Calculations with PET-OMat-S, run in UPET 0.3.1, are used to find the pressure that gives Zn2Sn3O8 (C2/m) a lattice parameter b of 6.198 Å within 0.003 Å. Only the settings 0, 1.5, 3 and 4.5 GPa are available for runs.

A first run is made at 0 GPa. It gives 6.220 Å.

As pressure usually shortens the lattice parameters, and the present result is too high, the setting 1.5 GPa lies on the appropriate side. Its run gives 6.200 Å. This is within the tolerance, and the search ends here.